The target is a mean nearest-neighbour distance of 2.19 Å for SnS2 (I-42d), with a tolerance of 0.01 Å. The setting varied is the share of Sn replaced by Si. Each run uses PBE in VASP. Only the settings 0, 25, 50, 75 and 100 % were available for the runs.

At 75 %, the calculation yields 2.17 Å.

The value falls short of the target. A second run at 50 % is needed to find the direction. It yields 2.19 Å. The result falls within the tolerance. In total, the search took two runs.